The minimum optical phonon frequency is to be calculated with r2SCAN+rVV10 in the unnamed code, one crystal at a time, until one of 13 crystals of space group P-6m2 that contain sulfur is found with a value of 32.70 cm⁻¹, within 0.50 cm⁻¹. The following table lists the candidates with their mean atomic mass, which is known beforehand.

```
candidate  mean atomic mass (u)
InS                       73.44
GaInSeS                   73.89
Cu2SeS                    59.53
NbMoS4                    52.85
NbWS4                     67.50
ZrWTe2S2                  99.06
CrMoS4                    46.03
TiNbS4                    44.84
GaTlSeS                   96.28
WMoS4                     68.01
WMoSe2S2                  83.64
NbReS4                    67.89
ZrMoS4                    52.57
```

The choice of candidates is guided by a trend seen in earlier results for crystals of space group P-6m2 that contain sulfur: where the mean atomic mass is higher, the minimum optical phonon frequency is mostly lower.

We start with GaTlSeS. Its minimum optical phonon frequency comes out as 18.53 cm⁻¹.

The result lies below the target, which points to a lower mean atomic mass. The next candidate is WMoSe2S2, with 83.64 u, and it gives 24.75 cm⁻¹.

The straight line through the two latest results reaches the target at a mean atomic mass near 67.48 u, so NbWS4, at 67.50 u the nearest remaining choice, is calculated next. It gives 25.28 cm⁻¹.

Because the last result falls short of the target, NbMoS4 is taken next for its lower mean atomic mass of 52.85 u. Its result is 27.13 cm⁻¹.

The value is too low, so the search turns to a lower mean atomic mass: CrMoS4, at 46.03 u, gives 32.90 cm⁻¹.

The search stops at CrMoS4, whose value of 32.90 cm⁻¹ is close enough to 32.70 cm⁻¹. It took five runs.